Finding a wanted Debye temperature among crystals of space group C2/m

Among 12 crystals of space group C2/m, we look for a Debye temperature of 608.46 K, with a tolerance of 20.00 K. The Debye temperature is calculated with MACE-MPA-0 in MACE, one crystal after another. Earlier calculations give the volume per atom for every candidate, as listed here.

| candidate | volume per atom (Å³) |
|---|---|
| ZrHf5N6 | 11.75 |
| NbAl5C6 | 10.29 |
| TiSiSn2O8 | 10.87 |
| HfSiSn2O8 | 11.33 |
| VMnSi4 | 12.04 |
| ZrSiSn2O8 | 11.49 |
| Pb2SeS | 28.74 |
| AlGa4N5 | 9.45 |
| NiCu6 | 11.85 |
| Ta6WC7 | 11.08 |
| CsRbCa2Y2Te6 | 40.71 |
| Zr2HfN3 | 12.05 |

The choice is guided by a trend seen in earlier results for crystals of space group C2/m: a larger volume per atom mostly means a lower Debye temperature.

1. Our first choice is ZrHf5N6, with a result of 467.77 K.
2. We need a higher value, so we choose AlGa4N5 with its smaller volume per atom of 9.45 Å³. It gives 671.45 K.
3. A straight line through the last two results puts the target at a volume per atom of about 10.16 Å³. Of the crystals left, NbAl5C6 comes nearest, at 10.29 Å³, and gives 600.99 K.

This is the crystal we were after, which ends the search after three runs.